## On the biaxial strain in the (0001) plane required for a given mean nearest-neighbour distance of Mg3Al2O6 (R3m)

At what biaxial strain in the (0001) plane does the mean nearest-neighbour distance of Mg3Al2O6 (R3m) reach 1.9301 Å, to within 0.0010 Å? This question is addressed here by calculations with rigid-ion Morse in LAMMPS. The set of settings at which calculations were possible is limited to -1.6, -0.8, 0, +0.8 and +1.6 %.

Calculated at 0 %, the value is 1.9184 Å. At this stage the result is too low. It is known that stretching a crystal usually moves its atoms apart, and the search therefore moves to +0.8 %. This setting gives 1.9247 Å. On a linear estimate from the last two points, the target should be reached at roughly +1.49 %. At +1.6 %, the nearest setting available, the calculation gives 1.9295 Å. Since this agrees with the target of 1.9301 Å to within the tolerance, the search concludes after three runs.